The task is to find the biaxial strain in the (0001) plane at which MoS2 (P6_3/mmc) has a mean nearest-neighbour distance of 2.3986 Å. A deviation of 0.0010 Å is allowed. Each run is a calculation with vdW-DF-C09, done in SIESTA. Only the following settings can be computed: -4.5, -3, -1.5 and 0 %.

At 0 %, the first calculation gives 2.4084 Å. The value so far is too high. We know that stretching a crystal usually moves its atoms apart. So the next setting is −3 %, on the side this points to. It gives 2.3904 Å. Fit a straight line to the last two points. The target falls at about −1.6 %. So the next run is at −1.5 %. It gives 2.3989 Å. This value is close enough to the target of 2.3986 Å. The search stops here.